### Search of crystals that contain zirconium for a set value of shear modulus

Calculations with PET-OMat-S+D3(BJ) in UPET 0.3.1 are used to find, among 14 crystals that contain zirconium, one whose shear modulus is 41 GPa within 3 GPa. Candidates are taken one at a time.

The following table lists the volume per atom of the candidates, drawn from calculations carried out earlier.

```
candidate	structure	volume per atom (Å³)
BaCaZr2O6	P4/mmm	14.41
ZrHfCl8	P2	27.54
Zr2HfSe2S4	Cm	22.66
ZrSeS	P3m1	23.17
BaSrZr2O6	P4/mmm	14.61
ZrTiSe2S2	P3m1	21.34
Zr3SnSe7S	P3m1	24.45
Cs4ZrHfIBr11	Cm	36.63
ZrHf3Se8	P-3m1	24.29
ZrHf3SeS7	Cm	21.98
Zr4Se3S5	P3m1	22.78
ZrHf2Se2S4	P3m1	22.49
ZrHfS4	P3m1	21.90
ZrC	zinc blende	16.13
```

Previous work on crystals that contain zirconium shows that a larger volume per atom usually goes with a lower shear modulus. Within crystals that contain zirconium, this serves as a guide when choosing which candidate to calculate.

First, Zr2HfSe2S4 is calculated, giving a shear modulus of 26 GPa. The value is too low. A crystal with a smaller volume per atom is taken next, ZrTiSe2S2 (21.34 Å³), and gives 27 GPa. The result is below the target, which points to a crystal with a smaller volume per atom. BaSrZr2O6, whose volume per atom is 14.61 Å³, gives 92 GPa. Too high, so the search moves to a larger volume per atom. ZrC, at 16.13 Å³, yields 41 GPa. Being within the tolerance, this crystal satisfies the search, and no further candidates are examined.